Using GLLB-SC in GPAW, we calculate the effective electron mass of 12 crystals of four elements one at a time until one comes to 0.61 mₑ, within 0.02 mₑ. We took the crystal structures as relaxed beforehand with PBE. Earlier calculations provide the minimum direct gap of every candidate. We collect them in the following table.

| candidate | structure | minimum direct gap (eV) |
|---|---|---|
| BaAg2SnS4 | I222 | 2.015 |
| ZnPbTeSe | R3m | 2.319 |
| Ag6BiSbSe6 | R3 | 1.954 |
| SiGe3Sn2N8 | Pm | 2.537 |
| MgCd2HgSe4 | Pmm2 | 1.301 |
| K2NaAlF6 | Fm-3m | 12.778 |
| YBe2N2Cl | P-6m2 | 3.244 |
| MgZnCdO3 | P3m1 | 2.548 |
| Cd2PbSe2S | P-3m1 | 1.464 |
| Zn2Hg3PbS6 | P3m1 | 1.101 |
| SiGeN2O | Cm | 5.590 |
| HfGeSn2O8 | Imm2 | 3.513 |

For crystals of four elements, earlier results suggest that the effective electron mass is mostly larger where the minimum direct gap is larger. We let this guide the search. For the first candidate, Cd2PbSe2S, the calculation gives 0.22 mₑ. To bring the result up, we choose SiGeN2O, whose minimum direct gap is larger at 5.590 eV. The calculation gives 0.46 mₑ. The result is below the target, so we pick a crystal with a larger minimum direct gap. K2NaAlF6, at 12.778 eV, gives 0.61 mₑ. So this is the crystal in question, and no further candidates need to be checked.